Of 12 crystals of space group P4/mmm that contain sulfur, which reaches a Debye temperature of 249.31 K (tolerance 7.00 K)? Each candidate is calculated in turn with MACE-MPA-0 in MACE 0.3.16.

Candidates and their mean nearest-neighbour distance from prior calculations:

| candidate | mean nearest-neighbour distance (Å) |
|---|---|
| BaPbSO2 | 2.4867 |
| EuSnSO2 | 2.3270 |
| BaHfSO2 | 2.3823 |
| MgSnTeS | 2.9135 |
| LiInS | 2.5705 |
| LaNdS2 | 2.9083 |
| EuTiSO2 | 2.2288 |
| SmTiSO2 | 2.2111 |
| BaSnSO2 | 2.3955 |
| EuZrSO2 | 2.3586 |
| CdSnS2 | 2.8332 |
| EuHfSO2 | 2.3292 |

Earlier results for crystals of space group P4/mmm that contain sulfur show that a larger mean nearest-neighbour distance mostly goes with a lower Debye temperature. This guides the choice of the next candidate.

The first candidate, EuSnSO2, gives 363.92 K.

Since the value is above the target, LiInS follows, with its larger mean nearest-neighbour distance of 2.5705 Å. It gives 185.93 K.

The last two results, joined by a straight line, place the target near a mean nearest-neighbour distance of 2.4838 Å. Of the remaining candidates, BaPbSO2 (2.4867 Å) is closest. Result 245.77 K.

This crystal is the one sought. Search complete.